Goal: find the strain along [001] under uniaxial stress at which SrZrO3 (I4/mcm) has a mean nearest-neighbour distance of 2.1955 Å (±0.0010 Å). All runs used PBE in Quantum ESPRESSO 7.5. Runs are only available at -1.6, -0.8, 0, +0.8 and +1.6 %.

At 0 % the result is 2.2084 Å. Since stretching a crystal usually moves its atoms apart and the value so far is too high, -1.6 % is the next setting to try. It gives 2.1949 Å. That is close enough, so the search stops after two runs. An interpolation between the runs puts exactly 2.1955 Å at about -1.529 %.